The pressure at which LuYAl2O6 (I-42m) reaches a chosen lattice parameter c

For LuYAl2O6 (I-42m), the lattice parameter c is to be brought to 7.3560 Å, within 0.0070 Å, by choosing the pressure. Calculations with PBE in VASP at different settings settle the question. Here the available settings are 0, 5, 10, 15 and 20 GPa, and results exist for no others.

A first calculation at 20 GPa yields 7.2895 Å. The result up to now is too low. It is known that pressure usually shortens the lattice parameters, so the setting should be changed in that sense, and we therefore try 15 GPa, obtaining 7.3213 Å. A straight line through the last two runs reaches the target at about 9.5 GPa. The nearest available setting is 10 GPa, which gives 7.3548 Å. This is within the tolerance, so the search ends here after three runs.